Biaxial strain in the (0001) plane as a means of setting the in-plane stress of Al2AsP (R3m)

The aim here is to find the biaxial strain in the (0001) plane for which Al2AsP (R3m) has an in-plane stress of 3.93 GPa, within 0.40 GPa, using PET-OMat-S+D3(BJ) calculations in UPET. Runs are limited to -2.4, -1.2, +1.2 and +2.4 %, and no intermediate settings are available.

Starting at -1.2 %, we obtain -2.15 GPa. Physically, more stretching needs more tensile stress. As the value so far is too low, the next run was made with +2.4 %, which yields 3.94 GPa. This agrees with the target of 3.93 GPa within the tolerance, and the search ends after two runs. An interpolation between the runs places the exact value of 3.93 GPa at about +2.39 %.